Screening films with (11-20) faces that contain arsenic by surface energy

Which of the 10 films with (11-20) faces that contain arsenic reaches a surface energy of 0.643 J/m², within 0.010 J/m², follows from calculations with LDA in CP2K 2026.2, run for one candidate at a time. The following table gives the mean nearest-neighbour distance of each candidate from earlier calculations.

```json
[
  {"candidate": "Al3InBAs5(11-20)", "crystal structure": "R3m", "film": "5.9 Å", "mean nearest-neighbour distance (Å)": 2.3047},
  {"candidate": "AlBBiAs(11-20)", "crystal structure": "R3m", "film": "7.9 Å", "mean nearest-neighbour distance (Å)": 2.1947},
  {"candidate": "ZnCoAsBr(11-20)", "crystal structure": "R3m", "film": "3.5 Å", "mean nearest-neighbour distance (Å)": 2.3252},
  {"candidate": "GaTlAsP(11-20)", "crystal structure": "R3m", "film": "6.2 Å", "mean nearest-neighbour distance (Å)": 2.4096},
  {"candidate": "In2AsP(11-20)", "crystal structure": "P3m1", "film": "6.3 Å", "mean nearest-neighbour distance (Å)": 2.5364},
  {"candidate": "AlGaSbAs(11-20)", "crystal structure": "P3m1", "film": "6.2 Å", "mean nearest-neighbour distance (Å)": 2.4668},
  {"candidate": "CdSnAs2(11-20)", "crystal structure": "R-3m", "film": "4.0 Å", "mean nearest-neighbour distance (Å)": 2.5096},
  {"candidate": "AlInAs2(11-20)", "crystal structure": "P3m1", "film": "10.4 Å", "mean nearest-neighbour distance (Å)": 2.4706},
  {"candidate": "Ga2AsP(11-20)", "crystal structure": "R3m", "film": "3.9 Å", "mean nearest-neighbour distance (Å)": 2.3070},
  {"candidate": "Ni2AsP(11-20)", "crystal structure": "P-6m2", "film": "5.2 Å", "mean nearest-neighbour distance (Å)": 2.2231}
]
```

In earlier results for films with (11-20) faces that contain arsenic, the surface energy is mostly lower when the mean nearest-neighbour distance is larger. The candidates are chosen with this in mind. The first candidate is AlGaSbAs(11-20). Its surface energy is 0.690 J/m². The result exceeds the target. The search moves to a larger mean nearest-neighbour distance and takes AlInAs2(11-20) (2.4706 Å), which gives 0.650 J/m². This crystal meets the target of 0.643 J/m², so no further candidate follows.